On the strain along [0001] under uniaxial stress at which ScAlO3 (R32) attains a set mean nearest-neighbour distance

Target: a mean nearest-neighbour distance of 1.9671 Å for ScAlO3 (R32), within 0.0007 Å, reached by adjusting the strain along [0001] under uniaxial stress. Each run is a PET-OMat-S calculation in UPET 0.3.1. No settings other than -2.4, -1.2, 0, +1.2 and +2.4 % are available for runs.

The search begins at 0 %, which gives 1.9722 Å. The value so far is too high. Since stretching a crystal usually moves its atoms apart, -2.4 % was run next. It gave 1.9652 Å. A straight line through the last two runs reaches the target at about -1.7 %. The nearest available setting, -1.2 %, gives 1.9688 Å. No setting meets the target. The results for the neighbouring settings -2.4 % and -1.2 % bracket 1.9671 Å, yet both fall outside the tolerance. -1.2 % comes closest, at 1.9688 Å. A straight line between the two results reaches the target near -1.8 %.

The table below lists the runs described above, in the sequence in which they were performed.

```
strain (%)  mean nearest-neighbour distance (Å)
0                                        1.9722
-2.4                                     1.9652
-1.2                                     1.9688
```